# A target band gap among crystals of space group R-3

The search covers 8 crystals of space group R-3, looking for a band gap of 1.48 eV give or take 0.10 eV. Each candidate is calculated in turn, with RPBE in GPAW. Geometries come from an earlier relaxation with PBE. Each candidate's mean atomic mass is known beforehand. The values are as follows.

```
candidate,mean atomic mass (u)
Li2TaSbO6,41.26
GaInO3,46.51
CoCu5Sn6,90.74
AlIn3O6,46.74
Li2TaAsO6,36.57
Li2TaPO6,32.18
Li2IrOsO6,49.23
CsAsF6,40.23
```

For crystals of space group R-3, earlier results link a higher mean atomic mass with a smaller band gap in most cases. That trend steers the choice of candidate. Starting with Li2TaPO6, the result is 3.57 eV. Above the target, so the search moves to a higher mean atomic mass. Li2IrOsO6, with 49.23 u, gives 0.00 eV. Linear estimate from the last two results: a mean atomic mass of about 42.16 u. The closest remaining candidate is Li2TaSbO6, at 41.26 u. It gives 2.98 eV. Joining the last two points with a straight line gives a mean atomic mass near 45.27 u. GaInO3, with 46.51 u, is nearest among the rest and gives 1.55 eV. That result meets the target of 1.48 eV, and the search stops after four runs.